**Target minimum optical phonon frequency among crystals of the WC type**

I look among 8 crystals of the WC type for one with a minimum optical phonon frequency of 511.0 cm⁻¹ within 20.0 cm⁻¹, calculating each candidate in turn with PET-MAD-S 1.6 in UPET 0.3.1. I list below the mean nearest-neighbour distance of each candidate, as known from earlier calculations.

```
candidate  mean nearest-neighbour distance (Å)
MgZn                                      2.84
MgRu                                      2.73
AlAg                                      2.80
InAg                                      2.95
VN                                        2.06
WN                                        2.19
TiCu                                      2.70
GaAg                                      2.84
```

For crystals of the WC type, a larger mean nearest-neighbour distance has mostly gone with a lower minimum optical phonon frequency in earlier results, and this guided my choice.

Starting with GaAg, I obtain a minimum optical phonon frequency of 59.8 cm⁻¹. That is too low, so I take a crystal with a smaller mean nearest-neighbour distance next: VN, with 2.06 Å. It gives 576.1 cm⁻¹. A linear estimate gives a mean nearest-neighbour distance of about 2.16 Å. The nearest remaining candidate is WN with 2.19 Å, and its result is 397.5 cm⁻¹. The search ends here with no match. Judging by what I have computed and by the rule I followed, the mean nearest-neighbour distance should lie between 2.06 Å and 2.19 Å. Among the candidates I have not yet tried, none lies there. Of all the crystals I did compute, VN came closest, with 576.1 cm⁻¹.